We search 16 films with (110) faces for an ionisation energy of 6.9 eV, within 0.2 eV. The calculations use PBE0@PBE in GPAW. One candidate is done at a time. Before these calculations, the structures were relaxed with r2SCAN. From earlier calculations, the band gap is known for every candidate. It is listed below.

\begin{tabular}{lrrr}
\hline
candidate & crystal structure & film & band gap (eV) \\
\hline
SiO2(110) & I-42d & 10.6 Å & 6.46 \\
GaN(110) & zinc blende & 11.1 Å & 3.46 \\
SrTe(110) & rock salt & 11.9 Å & 2.92 \\
ZnS(110) & zinc blende & 11.4 Å & 4.28 \\
HfSiO4(110) & I4\_1/amd & 4.6 Å & 6.55 \\
AlAs(110) & zinc blende & 6.0 Å & 1.64 \\
ZrSiO4(110) & I4\_1/amd & 7.0 Å & 6.95 \\
SrSe(110) & rock salt & 13.2 Å & 3.47 \\
Cd2Sn3O8(110) & C2/m & 10.9 Å & 3.34 \\
Al3SbAs2(110) & – & 12 Å, Sb at the surface & 1.71 \\
H4BrN(110) & P-43m & 14.0 Å & 5.69 \\
MgO(110) & rock salt & 19.3 Å & 4.51 \\
Li3ICl2(110) & I4/mmm & 11.0 Å & 6.48 \\
BN(110) & zinc blende & 3.8 Å & 2.64 \\
SiGe(110) & zinc blende & 5.9 Å, H-capped & 2.82 \\
AgGaS2(110) & I-42d & 4.1 Å & 4.41 \\
\hline
\end{tabular}

For films with (110) faces, a larger band gap mostly goes with a higher ionisation energy. We use this to pick the next candidate.

The first candidate is SrSe(110). Its ionisation energy comes out at 5.2 eV. Since the result is too low, the next candidate has a larger band gap. This is H4BrN(110), with 5.69 eV. Its result: 6.8 eV. The tolerance is met, so this is the crystal we wanted.